This search looks for the pressure that gives Sc2InN3 (P-3m1) an electronic permittivity of 9.403, with a tolerance of 0.005. All runs use PBE in Quantum ESPRESSO. The available settings are limited to 0, 1.5, 3 and 4.5 GPa.

Starting at 0 GPa gives a value of 9.503. The starting setting lay at the limit of the range, and its value exceeded the target. All remaining candidates lay on one side of it. 1.5 GPa was tried next and gave 9.467. A straight line through the last two runs reaches the target at about 4.2 GPa. The nearest available setting, 4.5 GPa, gives 9.401. This is within the tolerance. The search ends after three runs.